The aim was an in-plane stress of -0.861 GPa for Ag3As (Pmm2), within 0.200 GPa, by varying the biaxial strain in the (001) plane. Calculations used rev-vdW-DF2 in CP2K. Only -2, -1, +1 and +2 % are available as settings for the runs.

At +1 %, the result is 0.874 GPa.

The current result is too high. Because more stretching needs more tensile stress, the search moved to -2 %, which gave -2.068 GPa.

From a straight line through the last two results, the target lies at about -0.8 %. At -1 %, the closest setting, the value is -0.965 GPa.

The target was -0.861 GPa, and this result is within the tolerance. The search ended after three runs.